**Which of the crystals that contain bismuth has the wanted volume per atom**

We look for a crystal among 13 crystals that contain bismuth with a volume per atom of 15.67 Å³. A result within 0.70 Å³ counts. Each candidate is calculated on its own with SevenNet-0 in SevenNet 0.13.0. We already know the mean atomic mass for all candidates. The table shows these values.

| candidate | structure | mean atomic mass (u) |
|---|---|---|
| NbPb2BiO6 | Amm2 | 81.23 |
| Sn2Bi2O7 | Fd-3m | 69.76 |
| ScBi3Se2O4 | Amm2 | 89.38 |
| CoRuBi2O6 | P4/mmm | 67.40 |
| Rb2Al2BiSbO7 | P3m1 | 51.36 |
| Pd3Bi2S2 | R-3m | 114.48 |
| Cs2AgBiCl6 | Fm-3m | 79.54 |
| Sn3Bi | I-42d | 141.28 |
| Bi2O3 | P-3m1 | 93.19 |
| TaBiO4 | I4_1/amd | 75.65 |
| PbBi | WC type | 208.09 |
| BaNaHfBiO6 | F-43m | 64.38 |
| Mn2NiCuBiSb | P-4m2 | 93.81 |

I used a trend from earlier results for crystals that contain bismuth. In these, a higher mean atomic mass mostly comes with a larger volume per atom.

The search begins with Cs2AgBiCl6. Its volume per atom is 32.90 Å³. Since the result is too high, we look for a lower mean atomic mass. BaNaHfBiO6 has 64.38 u. Its result is 14.77 Å³. The last two results give a linear estimate of about 65.13 u for the mean atomic mass. Among those left, CoRuBi2O6 is nearest, at 67.40 u. It gives 12.25 Å³. CoRuBi2O6 did not behave as expected. Its result is further from the target. This shows that mean atomic mass is not the only factor. We keep searching. Since the result is too low, we look for a higher mean atomic mass. TaBiO4 has 75.65 u. Its result is 16.14 Å³. This is within the tolerance of the target. So this is the crystal we were looking for.